Which of the 12 crystals that contain aluminium has a band gap of 1.559 eV, to within 0.080 eV? Calculations with HSE06 in VASP 6.6.1 answer this, taking one candidate at a time. The geometries were taken from a prior relaxation with r2SCAN. Known mean atomic mass of the candidates:

| candidate | mean atomic mass (u) |
|---|---|
| YAl2CNO (R-3m) | 30.81 |
| AlInAsP (P3m1) | 61.92 |
| Zn2AlAgSe2S2 (Fmm2) | 60.96 |
| AlIn3Sb2P2 (Cmm2) | 84.61 |
| AlGa2Ag3S6 (P31c) | 56.87 |
| AlGa3SbP3 (Pmm2) | 56.35 |
| YScAl2N4 (P2/m) | 30.48 |
| AlGa4Sb5 (Cm) | 91.47 |
| Sc2AlGaN4 (P2/m) | 30.33 |
| TaAlSn2O6 (Fm-3m) | 54.13 |
| AlGa3In2Sb2As4 (C2) | 84.08 |
| Hf3AlN2 (Immm) | 98.41 |

The choice is guided by earlier results for crystals that contain aluminium, in which a higher mean atomic mass was mostly accompanied by a smaller band gap.

Calculation begins with Sc2AlGaN4, which gives 2.262 eV.

The result exceeds the target. The next candidate has a higher mean atomic mass: TaAlSn2O6 (54.13 u), giving 2.782 eV.

The result for TaAlSn2O6 moved away from the target, contrary to the rule of thumb, so the mean atomic mass does not determine the outcome alone. The search continues. Since the value lies above the target, AlGa4Sb5 is chosen for its higher mean atomic mass of 91.47 u. It yields 0.920 eV.

A straight line through the last two results puts the target at a mean atomic mass of about 78.66 u. Of the crystals left, AlGa3In2Sb2As4 comes nearest, with 84.08 u, and gives 0.626 eV.

The result for AlGa3In2Sb2As4 does not follow the rule of thumb and moves away from the target. The mean atomic mass alone does not govern the outcome. The search continues. Since the value lies below the target, AlGa2Ag3S6 is chosen for its lower mean atomic mass of 56.87 u. It yields 2.081 eV.

From a straight line through the two latest results, the mean atomic mass sought is about 66.63 u, so AlInAsP, whose mean atomic mass of 61.92 u is nearest among those remaining, is calculated next. It gives 1.594 eV.

This is the crystal sought. The search is complete after six runs.